### Strain along [001] under uniaxial stress as a route to a target uniaxial stress in Fe7Co5Ni2 (P2/m)

The question is at which strain along [001] under uniaxial stress the uniaxial stress of Fe7Co5Ni2 (P2/m) reaches 0.77 GPa, within 0.20 GPa. Calculations with PBEsol in VASP answer it. Calculations are available only at -2, -1, +1 and +2 %, so the answer must be chosen from these settings.

In the first run, at -2 %, the value obtained is -1.45 GPa. It is known that more stretching needs more tensile stress. The present value is too low, so the search moves to -1 % and obtains -0.67 GPa.

A straight line through the two latest results gives about +0.8 % for the target. The nearest available setting, +1 %, yields 0.81 GPa. This meets the target of 0.77 GPa within the tolerance, and no further runs are needed.